Screening crystals that contain indium for formation energy

This entry seeks, among 8 crystals that contain indium, one with a formation energy of -1.258 eV/atom, within 0.040 eV/atom. The formation energy is calculated for one candidate at a time with PBE in Quantum ESPRESSO. From earlier calculations, the volume per atom of every candidate is already known:

```
candidate          volume per atom (Å³)
Ga3InSbAs3 (Amm2)                  26.8
Ga3InSbP3 (Pmm2)                   24.2
Na7InO4 (Cmmm)                     17.9
In5Sb4As (R3m)                     35.1
CuInS2 (I-42d)                     21.8
Ga3InAs4 (Amm2)                    25.2
AlInSbP (Pmm2)                     28.0
InP3O9 (Cc)                        13.8
```

Earlier results for crystals that contain indium show that those with a larger volume per atom mostly have a higher formation energy. This guides the choice among the candidates.

A first calculation, for Ga3InSbP3, yields -0.264 eV/atom. With the result too high, InP3O9 is chosen for its smaller volume per atom of 13.8 Å³. It returns -2.056 eV/atom. From a linear estimate the target lies near a volume per atom of 18.4 Å³. Among the candidates left, Na7InO4 at 17.9 Å³ is closest. It returns -0.987 eV/atom. After three runs, the search ends without a match. The guiding rule and the values obtained place the volume per atom of the wanted crystal between 13.8 Å³ and 17.9 Å³, yet no candidate left untried has a value in this interval. Closest was Na7InO4, with -0.987 eV/atom.